**The biaxial strain in the (001) plane at which Ge6Te5Se (Cm) attains a given minimum direct gap**

The question is at which biaxial strain in the (001) plane the minimum direct gap of Ge6Te5Se (Cm) reaches 0.852 eV, within 0.004 eV. Calculations with r2SCAN in VASP provide the answer. Calculations are available only at -2, -1, 0, +1 and +2 %, so the search is confined to these settings.

The value obtained at -1 %, the starting point, is 0.806 eV. The result lies below the target. To find out which way to go, a further run at -2 % was performed, which gives 0.764 eV. A linear estimate based on the two most recent runs places the target near +0.1 %, so the next calculation is made at 0 %, the closest available setting. It yields 0.822 eV. The straight line connecting the two latest results crosses the target at about +1.0 %, and the nearest available choice, +1 %, gives 0.835 eV. Drawing a straight line through the last two points suggests a setting of about +2.3 %. The calculation at +2 %, the nearest possible value, gives 0.853 eV. This is close enough to the target of 0.852 eV, and the search ended after five runs.